Crystals of three elements: search for a set minimum direct gap

The target was a minimum direct gap of 1.63 eV, within 0.09 eV, among 17 crystals of three elements. Each candidate was calculated separately with PBEsol in VASP.

Values of the mean nearest-neighbour distance, taken from earlier calculations, were available for all candidates and are listed below.

| candidate | mean nearest-neighbour distance (Å) |
|---|---|
| Ga3InP4 (I-42m) | 2.377 |
| LiBiSe2 (R3m) | 2.598 |
| Ga4SnO8 (C2/m) | 1.892 |
| ScAgS2 (R3m) | 2.480 |
| Rb3AuGe4 (Pmmn) | 2.884 |
| AuIrSe2 (R-3m) | 2.428 |
| Y2Ga5N7 (R-3m) | 2.188 |
| ZnCd4Te5 (Cm) | 2.739 |
| SiC2N4 (I-42d) | 1.524 |
| Sc3InN4 (Pm-3m) | 2.262 |
| YAl3N4 (Pm) | 1.917 |
| Be4Se3S (P-43m) | 2.160 |
| SrMg2Sb2 (P-3m1) | 2.961 |
| Si2GeO6 (C2/c) | 1.649 |
| CaCdO2 (P-4m2) | 2.213 |
| Li4MgP2 (R-3m) | 2.461 |
| Sn5PbC6 (P3m1) | 2.185 |

The choice of candidates followed earlier results for crystals of three elements, in which a larger mean nearest-neighbour distance mostly came with a smaller minimum direct gap.

1. The first candidate, Rb3AuGe4, gave a minimum direct gap of 0.99 eV.
2. The result fell short of the target, and LiBiSe2, whose mean nearest-neighbour distance was 2.598 Å, was chosen for its smaller mean nearest-neighbour distance. It gave 1.60 eV.

This crystal was the one sought, and no further candidates were examined.